## Finding the pressure that gives KScHf2O6 (Amm2) the wanted mean nearest-neighbour distance

Goal: find the pressure that brings the mean nearest-neighbour distance of KScHf2O6 (Amm2) to 2.0627 Å within 0.0010 Å, using r2SCAN calculations in VASP. My runs are limited to 0, 2.5, 5 and 10 GPa.

A first calculation at 0 GPa yields 2.0849 Å. Status: the value is too high. From physics, pressure usually brings the atoms closer together. I therefore ran 5 GPa next, which returned 2.0736 Å.

From the last two runs, a linear estimate points to about 9.8 GPa, so I chose 10 GPa as the nearest available setting. It gives 2.0630 Å. This is close enough to the target of 2.0627 Å, and the search ends after three runs.